The question here is which of 9 crystals of three elements reaches a band gap of 1.6 eV, give or take 0.1 eV. We calculated the band gap one candidate at a time, using vdW-DF-cx in VASP. We did not relax the structures in this step. They had already been relaxed with LDA.

For every candidate the mean atomic mass is already known, and we list it here.

<table>
<tr><th>candidate</th><th>mean atomic mass (u)</th></tr>
<tr><td>LaGa3Pd (I-4m2)</td><td>90.9</td></tr>
<tr><td>MgZn2O3 (Cm)</td><td>33.8</td></tr>
<tr><td>TiNbRu4 (F-43m)</td><td>90.8</td></tr>
<tr><td>Ba3CaO8 (R-3)</td><td>48.3</td></tr>
<tr><td>TiNbCo4 (F-43m)</td><td>62.8</td></tr>
<tr><td>CaBe3O8 (R-3)</td><td>16.3</td></tr>
<tr><td>WMoSi4 (Cmmm)</td><td>65.4</td></tr>
<tr><td>Sr3CaO8 (R-3)</td><td>35.9</td></tr>
<tr><td>Na3LiS4 (P-3m1)</td><td>25.5</td></tr>
</table>

Among crystals of three elements, earlier results show that a smaller band gap is mostly found where the mean atomic mass is higher. This guided our choice.

For TiNbCo4, our first candidate, we get a band gap of 0.0 eV. The result is too low. MgZn2O3, with a mean atomic mass of 33.8 u, is a candidate with a lower mean atomic mass, and it gives 1.6 eV. So this is the crystal we were looking for.